Locating a wanted mean nearest-neighbour distance among crystals of space group Cm

Calculations with PET-OMat-S in UPET are used to search 9 crystals of space group Cm for one whose mean nearest-neighbour distance comes to 2.401 Å, allowing a deviation of 0.030 Å, with one candidate calculated at a time.

The search can draw on the mean atomic mass, known for every candidate and set out in the table below.

```
candidate	mean atomic mass (u)
GeSnSb2TeSe4	97.6
AlGa6Sb7	92.7
ScAlGa2In2N6	43.8
Sc2Ge2Te4S	86.4
CrFe10W	66.2
MgZn2CdSe2S2	61.2
Al3InAsP3	45.5
Ti2VCr2N5	32.1
Zr2TaCo3	90.0
```

Earlier results for crystals of space group Cm show that those with a higher mean atomic mass mostly have a larger mean nearest-neighbour distance, and this trend guides the choice of candidates.

The search begins with GeSnSb2TeSe4, whose mean nearest-neighbour distance comes out as 2.704 Å.

Because the value exceeds the target, CrFe10W is tried next, since its mean atomic mass of 66.2 u is lower. It returns 2.434 Å.

A straight line through the last two results puts the target at a mean atomic mass of about 62.4 u. Among the remaining candidates, MgZn2CdSe2S2 comes nearest, with 61.2 u, and it gives 2.436 Å.

Against the rule of thumb, MgZn2CdSe2S2 takes the value further from the target, so the mean atomic mass evidently does not decide the outcome on its own. The search goes on from here. With the value too high, the next choice is Al3InAsP3, which has a lower mean atomic mass of 45.5 u and gives 2.410 Å.

The search therefore ends with this crystal, which matches the target of 2.401 Å after four runs.